Target: volume per atom of GaAs (zinc blende) equal to 22.905 Å³, within 0.080 Å³. The biaxial strain in the (001) plane needed is found from PBE+D3(BJ) calculations in CP2K. Runs are possible only at the following settings: -1.5, 0, +1.5 and +3 %.

Run 1, at 0 %: 23.158 Å³. Because stretching a crystal usually gives it more volume, and the value obtained so far is too high, the search was moved to -1.5 %. This run gave 22.766 Å³. Neither -1.5 % nor 0 % gives a result within the tolerance, although the target of 22.905 Å³ lies between their results and no setting exists between the two. Closest result: 22.766 Å³, for -1.5 %. The target would be reached at about -1.0 % on a straight line between the two results.